At which biaxial strain in the (10-10) plane does the band gap of BaPb2C2O6F2 (R-3m) reach 4.067 eV, within 0.005 eV? This is determined by calculations with rev-vdW-DF2 in Quantum ESPRESSO. No settings other than -2.25, -1.5, -0.75 and 0 % were considered in the calculations.

The value obtained in the first run, at 0 %, is 4.160 eV.

A value that was too high was obtained in the first run, which used one of the two extreme settings. The remaining candidates all lay on one side, and −0.75 % was taken next. The result was 4.132 eV.

A linear estimate through the last two results gives about −2.49 %. The closest available setting, −2.25 %, is used next and yields 4.064 eV.

This value lies within the tolerance, so the search was concluded after three runs.